Searching sheets that contain oxygen for a given effective hole mass

The question is which of 10 sheets that contain oxygen reaches an effective hole mass of 1.237 mₑ, give or take 0.040 mₑ. Each candidate gets its own PBE+D3(BJ) calculation in Quantum ESPRESSO 7.5.

From earlier calculations we already know the band gap for every candidate. The table lists them.

```
candidate,form,band gap (eV)
MgH2O2,single layer,3.263
InBrO,single layer,2.366
Tl2O,single layer,0.964
LiIO4,2 layers,2.033
Bi2S2O,2 layers,0.666
LaIO,2 layers,3.343
Mg4H2O5,single layer,2.613
SrH4O3,single layer,4.390
CaH2O2,3 layers,3.731
Sb2IBrO2,single layer,1.236
```

In sheets that contain oxygen, the trend from earlier results is that the effective hole mass is mostly larger where the band gap is larger. We'll let that guide the choice.

We begin with Mg4H2O5 and get an effective hole mass of 0.760 mₑ.

Too low. Next is CaH2O2, whose band gap is larger at 3.731 eV, and it gives 1.235 mₑ.

That's within the tolerance of the target, so we have found our crystal.